This study addressed the strain along [001] under uniaxial stress required for a minimum optical phonon frequency of 69.60 cm⁻¹ in Zn2SeS (P-4m2), within 0.60 cm⁻¹. The minimum optical phonon frequency was calculated with PBE using VASP 6.6.1. Only the settings -1.2, 0, +1.2 and +2.4 % were available for the calculations.

The first run, at 0 %, gave 79.25 cm⁻¹.

With the value above the target and only one run available, the direction was unknown. A second run at +1.2 % gave 69.94 cm⁻¹. The result was accordingly accepted as matching the target of 69.60 cm⁻¹, and the search was stopped.